Question: at which pressure does the mean nearest-neighbour distance of BaCaTi2O6 (Pm) reach 2.0372 Å, within 0.0007 Å? Calculations with PW91 in SIESTA are used to answer it. For this search, runs are limited to 0, 4, 8 and 12 GPa.

Run 1 is made at 12 GPa. Result: 2.0456 Å. The first run used the outermost setting and gave a value that is too high. Only settings on one side remain, so the next run uses 8 GPa. It gives 2.0427 Å.

By a linear estimate through the last two points, the target lies at about 0.4 GPa. The next run uses 0 GPa and yields 2.0319 Å. The last two runs define a straight line that meets the target at about 3.9 GPa. At 4 GPa, the nearest setting available, the result is 2.0374 Å. The value is within the tolerance. The search ends.